Among 8 crystals of space group Cm that contain selenium, which one has a band gap of 1.24 eV, within 0.05 eV? TASK calculations in VASP are run for one candidate at a time. Geometries were not relaxed here. They were taken from a relaxation with r2SCAN. Known mean atomic mass for each candidate:

```
candidate  mean atomic mass (u)
ZnGaCuSe3                 72.59
Cd3HgSe4                 106.71
ScZnCuSe3                 68.47
HgCdSe2                  117.74
ZnAlCuSe3                 65.47
ZnInCuSe3                 80.11
CdHg3Se4                 128.76
Zn5Te4Se                  91.63
```

For crystals of space group Cm that contain selenium, earlier results indicate that the band gap is mostly smaller where the mean atomic mass is higher. The search uses this to decide which candidate to try.

HgCdSe2 is calculated first. It gives 0.76 eV.

Below the target. A lower mean atomic mass is needed, so Zn5Te4Se comes next, with 91.63 u. Its result is 2.46 eV.

A straight line through the last two results puts the target at a mean atomic mass of about 110.37 u. Of the candidates left, Cd3HgSe4 comes nearest, with 106.71 u. It gives 1.26 eV.

This is the one that was looked for, with the target of 1.24 eV met.